### Screening crystals that contain gallium for a target maximum zone-centre phonon frequency without LO shift

This search looks among 13 crystals that contain gallium for one with a maximum zone-centre phonon frequency without LO shift of 381.0 cm⁻¹, within 20.0 cm⁻¹. Candidates are calculated one by one with PET-MAD-S 1.6 in UPET.

We start from known values of the bulk modulus. Earlier calculations give them for all candidates, as listed below.

| candidate | structure | bulk modulus (GPa) |
|---|---|---|
| Sr2VGaO6 | P4/mmm | 171.33 |
| Ga2Pd | I4/mcm | 103.15 |
| GaInS3 | P6_3/mmc | 80.40 |
| HfGaN2F | P-6m2 | 186.75 |
| Ga2In3As5 | Imm2 | 57.42 |
| GaIn5As3N3 | Cm | 86.94 |
| AlGaTe3 | C2/m | 47.58 |
| Sc4GaN5 | I4/m | 198.00 |
| Al2GaSb2P | Cm | 58.75 |
| YAlGa2N4 | P-42m | 166.42 |
| Sc2GaN3 | P-3m1 | 218.66 |
| Ga2Au2SeS3 | Pm | 73.81 |
| AlGaAg2Te4 | I-4 | 45.55 |

For crystals that contain gallium, earlier results link the bulk modulus and the maximum zone-centre phonon frequency without LO shift. A higher bulk modulus mostly means a higher maximum zone-centre phonon frequency without LO shift. The choice of candidates follows this rule.

1. The first candidate is Sr2VGaO6. Its maximum zone-centre phonon frequency without LO shift comes out at 729.7 cm⁻¹.
2. Too high. A crystal with a lower bulk modulus is next. Ga2Au2SeS3 has 73.81 GPa and gives 342.8 cm⁻¹.
3. Joining the last two results by a straight line points to a bulk modulus near 83.44 GPa. GaInS3 is nearest among those left, with 80.40 GPa, and gives 370.1 cm⁻¹.

The result is close enough to the target of 381.0 cm⁻¹. This crystal is the answer, found after three runs.